Among 16 crystals of space group R3m that contain carbon, we want one whose formation energy is 0.334 eV/atom, within 0.070 eV/atom. The formation energy comes from PET-OMat-S calculations in UPET, one crystal at a time. We already know the volume per atom of every candidate from earlier calculations:

```
candidate    volume per atom (Å³)
Al4SiC2                      14.0
Hf3Ti2CN4                    11.1
Si3GePbC5                    12.3
TiTaC2                       13.7
ZrNbCN                       11.9
ZrMoSiC                      14.6
Ti4AlCN4                      9.6
V2GaC                        12.0
Ge4PbC5                      13.4
ZrHf6C4N3                    12.2
MgSnTeC                      23.5
Si3C                         14.8
Zr2W2C3                      12.8
Zr2Si3Ge3C2                  17.8
ZnSiCS                       14.2
HfTaVC2                      12.6
```

For crystals of space group R3m that contain carbon, earlier results show that a larger volume per atom mostly goes with a higher formation energy. We use this to pick the next candidate. Candidate 1 is TiTaC2. We get a formation energy of −0.191 eV/atom. The result is too low, so we go to a larger volume per atom. The next candidate is Si3C (volume per atom 14.8 Å³). We get 0.263 eV/atom. Too low. We move to a larger volume per atom and choose Zr2Si3Ge3C2, whose volume per atom is 17.8 Å³. The result is 0.160 eV/atom. The result for Zr2Si3Ge3C2 moved away from the target. This goes against the rule of thumb. So the volume per atom is not all that counts. We continue the search. To bring the value up, we picked MgSnTeC, with a larger volume per atom of 23.5 Å³, and obtained 0.282 eV/atom. The search ends here, after four runs. This is the crystal we looked for.